For Zr3HfC2N2 (Cm), the question is what biaxial strain in the (001) plane gives a mean nearest-neighbour distance of 2.21 Å, within 0.01 Å. Runs at different settings were calculated in UPET with PET-OMAD-S. Only a fixed set of settings is available for the runs, namely -4.5, -3, -1.5 and 0 %.

At 0 %, the first calculation gives 2.28 Å. The current result is too high. From physics it is known that stretching a crystal usually moves its atoms apart. Following this, the next run used -1.5 % and gave 2.26 Å. Following a straight line through the last two points, the target should be reached at about -5.2 %. At -4.5 %, the closest setting available, the result is 2.21 Å. The result is within the tolerance, so the search is complete after three runs.